We searched among 14 crystals of four elements for one with a mean nearest-neighbour distance of 2.0208 Å, within 0.0400 Å, calculating the mean nearest-neighbour distance of one candidate at a time with r2SCAN+rVV10 in the unnamed code. Before any runs were made, the mean atomic mass of every candidate was available, and the table listed it.

```json
[
  {"candidate": "Ge4SnTe4Se (R3m)", "mean atomic mass (u)": 100},
  {"candidate": "Ba2HfMnO6 (P4/mmm)", "mean atomic mass (u)": 60},
  {"candidate": "Nb4CrCN4 (R3m)", "mean atomic mass (u)": 49},
  {"candidate": "Mg2ZnCdSe4 (P4/mmm)", "mean atomic mass (u)": 68},
  {"candidate": "AlInBN3 (P3m1)", "mean atomic mass (u)": 32},
  {"candidate": "AgBP2S6 (C2)", "mean atomic mass (u)": 37},
  {"candidate": "In2B3As2N3 (R3m)", "mean atomic mass (u)": 45},
  {"candidate": "Na2Li4MnCl8 (I4/mmm)", "mean atomic mass (u)": 27},
  {"candidate": "Hg2PbSe2S (P-3m1)", "mean atomic mass (u)": 133},
  {"candidate": "Cs4AgAu3O4 (Fmm2)", "mean atomic mass (u)": 108},
  {"candidate": "AlBSeC (P3m1)", "mean atomic mass (u)": 32},
  {"candidate": "AlB5As2N4 (P3m1)", "mean atomic mass (u)": 24},
  {"candidate": "CsLiCdF4 (P4/mmm)", "mean atomic mass (u)": 47},
  {"candidate": "Sr3Nb2CdO9 (P-3m1)", "mean atomic mass (u)": 47}
]
```

For crystals of four elements, earlier results indicated that a higher mean atomic mass mostly went with a larger mean nearest-neighbour distance. We used this to choose among the candidates.

Starting with Nb4CrCN4, we found a mean nearest-neighbour distance of 2.1531 Å. Being too high, the result led to the choice of AgBP2S6, a crystal with a lower mean atomic mass of 37 u, which yielded 2.0385 Å. The result was within the tolerance of the target, which identified this crystal as the one sought.